## Which biaxial strain in the (0001) plane gives Al2CS (R3m) the band gap we want

This search looks for the biaxial strain in the (0001) plane that gives Al2CS (R3m) a band gap of 0.63 eV, within 0.01 eV. All runs use LDA in FLEUR. We relaxed the structures with PBE first and then ran the calculations on them. Only a fixed set of settings is available for runs, namely -3, -2, -1 and 0 %.

We start at 0 % and get 0.85 eV. With the first run at one end of the range and its value too high, the remaining choices all lie on one side. Running −1 % gives 0.79 eV.

Drawing a straight line through the last two results puts the target near −3.7 %. We run the closest setting, −3 %, and get 0.64 eV. This is close enough to the target of 0.63 eV, which ends the search after three runs.